Which of these 8 sheets that contain chromium has an ionisation energy of 5.729 eV, within 0.040 eV? The ionisation energy is calculated for one candidate at a time with LDA in CP2K 2026.2. For reference, the table below gives the mean nearest-neighbour distance of the candidates, taken from earlier calculations.

<table>
<tr><th>candidate</th><th>form</th><th>mean nearest-neighbour distance (Å)</th></tr>
<tr><td>CrSnTe3</td><td>single layer</td><td>2.72</td></tr>
<tr><td>CrBrO</td><td>2 layers</td><td>2.10</td></tr>
<tr><td>CrCl3</td><td>single layer</td><td>2.30</td></tr>
<tr><td>CrGaS2Br2</td><td>2 layers</td><td>2.41</td></tr>
<tr><td>CrSiTe3</td><td>single layer</td><td>2.50</td></tr>
<tr><td>CrGeTe3</td><td>single layer</td><td>2.56</td></tr>
<tr><td>CrSBr</td><td>2 layers</td><td>2.38</td></tr>
<tr><td>CrBr3</td><td>single layer</td><td>2.46</td></tr>
</table>

Earlier results for sheets that contain chromium show that those with a larger mean nearest-neighbour distance mostly have a lower ionisation energy. We use this to choose the next candidate.

We start with CrGeTe3 and get 5.160 eV. That is below the target. A crystal with a smaller mean nearest-neighbour distance should help, so CrSBr (2.38 Å) is next, giving 5.716 eV. That fits the target of 5.729 eV. The crystal is found after two runs.